Among 12 crystals that contain zinc, I looked for a band gap of 0.51 eV to within 0.10 eV, calculating one candidate at a time with LDA in CP2K. The geometries were relaxed beforehand, using PBE. The mean atomic mass is already known for all candidates, as listed here:

| candidate | structure | mean atomic mass (u) |
|---|---|---|
| ZnO | zinc blende | 40.69 |
| Zn3GaInO6 | R3m | 43.33 |
| V3Zn3Ga2N2 | P-4m2 | 51.64 |
| MgZnAl4O8 | F-43m | 23.26 |
| CaZn4CdO6 | Cm | 42.50 |
| Ti2Zn | I4/mmm | 53.70 |
| ZnSO4 | Pnma | 26.91 |
| ZrTiZn2O6 | R3 | 36.58 |
| MgZnO2 | I4_1/amd | 30.42 |
| Zn2Cd3GeO6 | P3m1 | 53.05 |
| Zn2GaInO5 | P6_3/mmc | 43.92 |
| Mn2ZnAl4Ni | Pmmm | 42.73 |

Earlier results for crystals that contain zinc show that those with a higher mean atomic mass mostly have a smaller band gap, and I used this to guide my choice.

1. I began with Mn2ZnAl4Ni and got 0.00 eV.
2. Since the value is too low, I chose ZnO, with a mean atomic mass of 40.69 u, which is lower. The result is 0.51 eV.

With this, the search is over: this crystal is the one I was after.